### Searching crystals that contain caesium for a crystal with a wanted minimum direct gap

Using GPAW with WC, we calculate the minimum direct gap of 13 crystals that contain caesium, one at a time, until one reaches 6.255 eV within 0.200 eV. Before the calculations, the structures were relaxed using PBEsol.

The candidates and their known mean atomic mass are as follows.

```
candidate             mean atomic mass (u)
CsInTe3 (P2_1/c)                    126.11
Cs2PbCl6 (Fm-3m)                     76.19
Cs2NaScF6 (Fm-3m)                    44.78
CsInS3 (P2_1/c)                      68.78
Cs2Al2Sb2O7 (P-3m1)                  51.95
Cs3RbIBrCl2 (P4/mmm)                 95.24
CsMgCl3 (R-3m)                       52.71
CsInO2 (P6_3/mmc)                    69.93
CsInSe3 (P2_1/c)                     96.93
Cs2NaGaF6 (Fm-3m)                    47.25
Cs2PbSe3 (C2/m)                     118.32
Cs2NaInF6 (Fm-3m)                    51.76
Cs2PtCl6 (Fm-3m)                     74.84
```

Earlier results for crystals that contain caesium show that those with a higher mean atomic mass mostly have a smaller minimum direct gap, which guides our choice among them.

The first result, for Cs2PbSe3, is 0.928 eV. The value is too low, and Cs2NaInF6, having a lower mean atomic mass of 51.76 u, is therefore examined. It gives 5.573 eV. The result is below the target. Next is Cs2NaScF6, with a lower mean atomic mass of 44.78 u, giving 7.013 eV. Drawing a straight line through the latest two results gives a mean atomic mass of about 48.45 u. We calculate Cs2NaGaF6 (47.25 u) and obtain 6.131 eV. With this result the crystal meets the target of 6.255 eV, and we stop after four runs.